### Adjusting the pressure to set the minimum direct gap of RbNaO (P4/nmm)

Using Quantum ESPRESSO 7.5 with PBEsol, we search for the pressure at which the minimum direct gap of RbNaO (P4/nmm) comes to 1.255 eV within 0.040 eV. The calculations are limited to a fixed set of settings, namely 0, 1.5, 3 and 6 GPa.

Our first run is at 6 GPa and gives 1.813 eV. With the first run already at an end of the range and its value too high, there was just one direction left to go. Moving that way to 3 GPa gave 1.453 eV. A linear estimate through the two most recent results points to about 1.3 GPa. At 1.5 GPa, the nearest setting available, we get 1.237 eV. With the result inside the tolerance around the target of 1.255 eV, the search is complete.

All runs mentioned above appear in the table below, arranged in the order in which they were performed.

\begin{tabular}{lr}
\hline
pressure (GPa) & minimum direct gap (eV) \\
\hline
6 & 1.813 \\
3 & 1.453 \\
1.5 & 1.237 \\
\hline
\end{tabular}